# The biaxial strain in the (001) plane at which NbTeF2 (P4/mmm) reaches a chosen volume per atom

The volume per atom of NbTeF2 (P4/mmm) depends on the biaxial strain in the (001) plane, and the task is to find the setting at which it equals 22.89 Å³ within 0.05 Å³. All calculations use MACE-MPA-0 in MACE. It should be kept in mind that the runs are restricted to the settings 0, +1.2, +2.4 and +3.6 %.

As a starting point, a run at +2.4 % yields 23.55 Å³. Stretching a crystal usually gives it more volume, as is known from physics. With the current value too high, this fixes the side on which the next setting lies, and 0 % was therefore run. Its result was 22.87 Å³. This is within the tolerance, and the search ends here after two runs.